Tuning the mean nearest-neighbour distance of LaPd3 (Cu3Au type) through the biaxial strain in the (001) plane

Here is our question. At which biaxial strain in the (001) plane does the mean nearest-neighbour distance of LaPd3 (Cu3Au type) reach 2.91 Å, within 0.01 Å? We answer it with PBE calculations in GPAW 26.7.0. Only the following settings can be chosen for a run: -3, -2, -1 and 0 %.

We begin at 0 %. The first run gives 3.00 Å. The current value is too high. Here the physics helps, since stretching a crystal usually moves its atoms apart. The next setting is therefore -2 %. It gives 2.94 Å.

From the last two runs, a linear estimate gives about -3.0 %. The nearest available setting is -3 %. It yields 2.91 Å. The result is close enough to the target of 2.91 Å. We can stop the search now.